The target is a mean nearest-neighbour distance of 1.8839 Å for SiC (P6_3mc), with a tolerance of 0.0010 Å. The strain along [0001] under uniaxial stress is varied, and each setting is calculated with PBEsol+D3(BJ) in SIESTA. Only the values -1.5, 0, +1.5 and +3 % can be sampled in the calculations.

A first run at +1.5 % yields 1.8883 Å. The last value was too high. It is known that stretching a crystal usually moves its atoms apart. This points to 0 % as the next setting. The run gave 1.8842 Å. This value is close enough to the target. The search is complete after two runs.